**A target electron affinity among films that contain selenium**

The task is to find, among 12 films that contain selenium, a crystal whose electron affinity is 3.48 eV to within 0.05 eV. I run LAK calculations in VASP 6.6.1 for one candidate after another. All structures come from an earlier relaxation with LDA.

For each candidate, the band gap is known from earlier calculations and is given here.

| candidate | crystal structure | film | band gap (eV) |
|---|---|---|---|
| Ge2Pb5Se7(110) | – | 15 Å, Ge at the surface | 0.2 |
| Zn2TeSe(11-20) | P3m1 | 8.2 Å | 2.7 |
| CdSe(10-10) | wurtzite | 14.8 Å | 1.8 |
| Sn2Pb5Se7(110) | – | 15 Å, Sn at the surface | 0.5 |
| Ge3Se2O4(101) | – | 7 Å, Se at the surface | 1.2 |
| Bi3SbTe5Se(010) | Cm | 8.6 Å | 0.5 |
| Zn3Cd2Se2S3(11-20) | R3m | 5.9 Å | 2.7 |
| BeSe(110) | zinc blende | 9.0 Å | 3.0 |
| Ag2Se(100) | Cmcm | 4.5 Å | 2.1 |
| TlSe(101) | I4/mcm | 10.3 Å | 0.9 |
| CdPbTeSe(11-20) | R3m | 8.5 Å | 1.3 |
| Cd2Pb5Se7(110) | – | 15 Å, Cd at the surface | 0.4 |

Among films that contain selenium, a larger band gap mostly goes with a smaller electron affinity, as earlier results show. This tells me which candidate to try.

1. For CdSe(10-10), the first crystal I calculate, the result is 4.15 eV.
2. That is too high, so I turn to a crystal with a larger band gap: BeSe(110), whose band gap is 3.0 eV. It gives 3.28 eV.
3. The result lies below the target. Next I take Zn2TeSe(11-20), with a smaller band gap of 2.7 eV, and obtain 3.00 eV.
4. With Zn2TeSe(11-20) the value moved the wrong way, which shows that the band gap is not the only thing that matters. The search goes on. Since the value is too low, I choose a crystal with a smaller band gap, namely Ag2Se(100) at 2.1 eV. Its result is 3.51 eV.

That matches the target of 3.48 eV, and I stop after four runs.